This entry records a search among 11 crystals of three elements for one with a transverse speed of sound of 3.635 km/s, within 0.070 km/s. Candidates are calculated one after another with PET-OMAD-S, using UPET 0.3.1.

Previously calculated values of the volume per atom are as follows for each candidate.

| candidate | structure | volume per atom (Å³) |
|---|---|---|
| Zr3Hf5N8 | Cm | 11.521 |
| ZnSiSb2 | I-42d | 27.070 |
| Al4AsP3 | P3m1 | 21.052 |
| Zr2HfN3 | Cm | 11.600 |
| RuMoGe2 | P2_1 | 14.564 |
| SnPbC2 | P-4m2 | 17.029 |
| MgTiO3 | R-3 | 10.194 |
| SnSF2 | P4/mmm | 20.897 |
| Sr6GaAs5 | P6_3/mcm | 33.274 |
| La4SeS3 | Pm-3m | 25.145 |
| CuAsS2 | P3m1 | 17.661 |

For crystals of three elements, previous results suggest that the transverse speed of sound is mostly lower when the volume per atom is larger, and the candidates are chosen with this in mind.

The first calculation, for Sr6GaAs5, gives a transverse speed of sound of 2.191 km/s.

The result falls short of the target, so a crystal with a smaller volume per atom is needed. SnSF2, with 20.897 Å³, gives 3.058 km/s.

The last two results, joined by a straight line, reach the target at a volume per atom of approximately 12.660 Å³. The next candidate is therefore Zr2HfN3 (11.600 Å³), giving 3.895 km/s.

On a linear estimate, the target corresponds to a volume per atom near 14.488 Å³. Among the remaining crystals RuMoGe2 is closest, at 14.564 Å³, and its result is 3.118 km/s.

Search closed after four runs. On the evidence gathered, the wanted volume per atom should lie between 11.600 Å³ and 14.564 Å³. None of the candidates not yet calculated falls in that window. Of those calculated, Zr2HfN3 came nearest, at 3.895 km/s.